We search 11 crystals that contain cobalt for a maximum zone-centre phonon frequency without LO shift of 353 cm⁻¹. The tolerance is 10 cm⁻¹. Candidates are calculated one after the other with PET-OMat-S in UPET 0.3.1. Earlier calculations give the mean nearest-neighbour distance of each candidate:

| candidate | structure | mean nearest-neighbour distance (Å) |
|---|---|---|
| Co3Ni2Si10 | Immm | 2.3051 |
| Mn2GaCoN | P4/mmm | 2.0358 |
| CoPtRuSi6 | I4mm | 2.3783 |
| CrCoTe4 | P2_1/c | 2.6270 |
| CoNiCu2 | Pmm2 | 2.4831 |
| Co2PtIrSi4 | Pm | 2.3223 |
| Fe5Co2PdPt2 | P4/mmm | 2.5697 |
| CoNiRu2 | P3m1 | 2.5261 |
| CrFeCo2P2 | P-62m | 2.2273 |
| CoOs | CsCl type | 2.5369 |
| MnCo2RuPb2 | P-3m1 | 2.6700 |

This trend holds for crystals that contain cobalt in earlier results: a larger mean nearest-neighbour distance mostly means a lower maximum zone-centre phonon frequency without LO shift. It guides the next choice.

1. The first candidate is CrCoTe4. Its maximum zone-centre phonon frequency without LO shift comes out at 315 cm⁻¹.
2. Since the value is too low, we try Fe5Co2PdPt2. Its mean nearest-neighbour distance of 2.5697 Å is smaller. The result is 264 cm⁻¹.
3. For Fe5Co2PdPt2, the value went the wrong way. The mean nearest-neighbour distance alone does not decide the result. We continue. Since the value is too low, we try CoNiCu2. Its mean nearest-neighbour distance of 2.4831 Å is smaller. The result is 273 cm⁻¹.
4. Since this is too low, a crystal with a smaller mean nearest-neighbour distance is taken next: CoPtRuSi6, with a mean nearest-neighbour distance of 2.3783 Å, which gives 360 cm⁻¹.

The tolerance is met. The search is complete after four runs.